For CuRhO2 (R-3m), the share of Rh replaced by In giving a mean nearest-neighbour distance of 1.9137 Å (within 0.0020 Å) is determined by a series of PET-OMAD-S runs in UPET. No settings other than 0, 33.3, 66.7 and 100 % were considered in the runs.

At 33.3 %, the first run yields 1.8856 Å. Too low a value is obtained, so a second run is made at 66.7 % to establish the direction. The result is 1.8996 Å.

The last step went the right way but not far enough, so 100 %, further on, is tried next. It gives 1.9123 Å. The target of 1.9137 Å is met within the tolerance, and the search is stopped.